**Screening of crystals of three elements for minimum direct gap**

Among 11 crystals of three elements, a crystal is sought whose minimum direct gap equals 1.07 eV, within 0.10 eV. Each candidate is calculated in turn with PBEsol in CP2K. Values of the mean nearest-neighbour distance, taken from earlier calculations, are shown for every candidate in the table.

```json
[
  {"candidate": "TiCoAs", "structure": "half-Heusler", "mean nearest-neighbour distance (Å)": 2.4069},
  {"candidate": "Si3GeO8", "structure": "P3", "mean nearest-neighbour distance (Å)": 1.6343},
  {"candidate": "SrHfO3", "structure": "Pnma", "mean nearest-neighbour distance (Å)": 2.1601},
  {"candidate": "YAlN2", "structure": "P3m1", "mean nearest-neighbour distance (Å)": 1.9871},
  {"candidate": "B2PN", "structure": "P-4m2", "mean nearest-neighbour distance (Å)": 1.7315},
  {"candidate": "LiNbO3", "structure": "Amm2", "mean nearest-neighbour distance (Å)": 1.8853},
  {"candidate": "Hf2P2S", "structure": "P-3m1", "mean nearest-neighbour distance (Å)": 2.5714},
  {"candidate": "Ca3SeO2", "structure": "P-3m1", "mean nearest-neighbour distance (Å)": 2.5284},
  {"candidate": "CdPbS2", "structure": "P3m1", "mean nearest-neighbour distance (Å)": 2.6146},
  {"candidate": "Sr2ZrO4", "structure": "I4/mmm", "mean nearest-neighbour distance (Å)": 2.1656},
  {"candidate": "CdPbSe2", "structure": "P6_3mc", "mean nearest-neighbour distance (Å)": 2.7186}
]
```

Earlier results for crystals of three elements show that those with a larger mean nearest-neighbour distance mostly have a smaller minimum direct gap, and this guides the choice.

For the first candidate, Ca3SeO2, the minimum direct gap comes out as 1.57 eV.

This is too high, so a crystal with a larger mean nearest-neighbour distance comes next: CdPbS2, whose mean nearest-neighbour distance is 2.6146 Å. It gives 1.70 eV.

The rule of thumb fails for CdPbS2, whose result moved away from the target, indicating that the mean nearest-neighbour distance does not account for everything. More candidates follow. Since the result exceeds the target, the next candidate is CdPbSe2, with a larger mean nearest-neighbour distance of 2.7186 Å. Its result is 1.08 eV.

In total three runs were needed to find the crystal that was looked for.